Target: a lattice parameter a of 4.6620 Å for AgAuPd6Sn4 (P-3m1), within 0.0030 Å, set by pressure. Runs use PBE in CP2K 2026.2. Calculations are available only at 0, 1.5, 3 and 6 GPa.

At 6 GPa, the first result is 4.5973 Å. So far the value is too low, and pressure usually shortens the lattice parameters. This points to 1.5 GPa, which gives 4.6441 Å. By a straight line through the last two results, the target lies at about −0.2 GPa. Run at the nearest setting, 0 GPa: 4.6611 Å. The target 4.6620 Å is met within the tolerance, which ends the search after three runs.